Which pressure gives NaH (rock salt) a Debye temperature of 634.08 K, within 7.00 K? Each run is a PBE calculation in Quantum ESPRESSO. Only the settings 0, 3, 6 and 12 GPa are open for runs.

Run 1 at 6 GPa yields 591.47 K. Too low. One run does not show which way to go, so a second run is made at 12 GPa: 638.70 K. This meets the target within the tolerance, and no further runs are needed.